A search among crystals of two elements for a wanted shear modulus

Calculations with LDA in CP2K are used to search 13 crystals of two elements. The target is a shear modulus of 107.46 GPa, with a tolerance of 6.00 GPa. One candidate is calculated at a time.

We begin with known results. Earlier calculations provide the mean nearest-neighbour distance of each candidate, as listed below.

```
candidate             mean nearest-neighbour distance (Å)
La3Mg (Cu3Au type)                                 3.5599
Sb2S3 (P-3m1)                                      2.6932
Na2Te (antifluorite)                               3.0954
Si3C5 (P-43m)                                      1.7209
BP (zinc blende)                                   1.9444
SnSe2 (CdI2 type)                                  2.6998
SiGe (P-3m1)                                       2.3649
CaCl2 (Pnnm)                                       2.6919
AsI3 (P-31m)                                       2.8441
Si5Ge (Imm2)                                       2.3375
Ca2Ge (antifluorite)                               3.0652
Bi2O3 (Fd-3m)                                      2.1360
SiGe3 (P-4m2)                                      2.3886
```

The choice is guided by a trend. For crystals of two elements, those with a larger mean nearest-neighbour distance mostly show a lower shear modulus.

We begin with Sb2S3. The result is 19.78 GPa.

This is too low. The next candidate should have a smaller mean nearest-neighbour distance. We take Bi2O3, with a mean nearest-neighbour distance of 2.1360 Å. It gives 21.78 GPa.

The value is too low. A smaller mean nearest-neighbour distance is called for, so Si3C5 comes next (1.7209 Å). The result is 235.77 GPa.

The last two results define a straight line. It reaches the target at a mean nearest-neighbour distance of about 1.9698 Å. Among those left, BP is closest, at 1.9444 Å, and gives 171.91 GPa.

The search ends here without a match. The results so far, together with the rule that guided the search, place the wanted crystal at a mean nearest-neighbour distance between 1.9444 Å and 2.1360 Å. None of the untried candidates lies in that range. The closest result was that of BP, at 171.91 GPa.